## Search over share of Ge replaced by Si for a target band gap of Ge3N4 (I-43d)

To find out which share of Ge replaced by Si brought the band gap of Ge3N4 (I-43d) to 3.6 eV (within 0.1 eV), I did a series of calculations in the unnamed code with PBEsol. Runs were possible at 0, 33.3, 50, 83.3 and 100 % and at no other settings.

The first run, at 33.3 %, gave 2.6 eV. This was too low. With only one result I could not tell which way to move, so the second run was at 0 %, giving 1.8 eV.

From a linear estimate based on the last two runs, the target lay at about 75 %. I used 83.3 %, the nearest setting available, and got 3.6 eV. That matched the target of 3.6 eV within the tolerance, so I stopped.